## Adjusting the strain along [010] under uniaxial stress to reach a target maximum atomic spin moment in Fe3CoB2 (Fmm2)

Here it is shown how the strain along [010] under uniaxial stress can be found at which the maximum atomic spin moment of Fe3CoB2 (Fmm2) equals 1.92 μB to within 0.01 μB. Each run is a calculation with PBE in the unnamed plane-wave code. It should be kept in mind that runs are possible at 0, +0.8, +1.6 and +2.4 % and at no other settings.

First, the calculation is run at +2.4 %, giving 2.03 μB.

The search was started at an extreme setting, and the result came out too high. Only one direction is left open. With +1.6 %, the next run yields 1.99 μB.

By a linear estimate through the last two points, about +0.20 % would be needed. The run is therefore made at 0 %, the nearest available setting, and gives 1.92 μB.

The target is therefore met within the tolerance, and the search ends here after three runs.